Which of 13 crystals of two elements has a transverse speed of sound of 1.009 km/s, within 0.100 km/s? The transverse speed of sound is calculated with PET-OMAD-S in UPET, one candidate at a time. The table below gives the volume per atom of every candidate, taken from earlier calculations.

```
candidate	structure	volume per atom (Å³)
NiP2	Pa-3	13.13
GeTe	rock salt	25.66
NaBi2	cubic Laves	33.13
Be2C	antifluorite	6.69
LaAg2	cubic Laves	22.20
PtRu2	CdI2 type	13.91
WMo2	I4/mmm	15.45
AlAs	Pa-3	20.98
Ag4Au	R-3m	16.66
CaTe	rock salt	31.13
SrH2	Pnma	14.25
TaW3	Cmmm	16.12
Li9Ge4	P6_3/mmc	15.22
```

For crystals of two elements, earlier results suggest that a larger volume per atom usually comes with a lower transverse speed of sound, so the choice follows that trend.

For LaAg2, chosen first, the result is 1.277 km/s. Since the value exceeds the target, we turn to a crystal with a larger volume per atom, GeTe (25.66 Å³). Its result is 2.206 km/s. The rule of thumb fails for GeTe, whose result moved away from the target. The volume per atom is a guide, not a complete description, and further candidates are needed. A candidate with a larger volume per atom should bring the value down. The next one is CaTe, whose volume per atom is 31.13 Å³, and it gives 2.395 km/s. The result for CaTe does not follow the rule of thumb, since it is further from the target. The volume per atom is only part of the picture, and the search goes on. A candidate with a larger volume per atom should bring the value down. The next one is NaBi2, whose volume per atom is 33.13 Å³, and it gives 1.050 km/s. With a result this close to 1.009 km/s, this crystal is the one looked for, and the search is complete.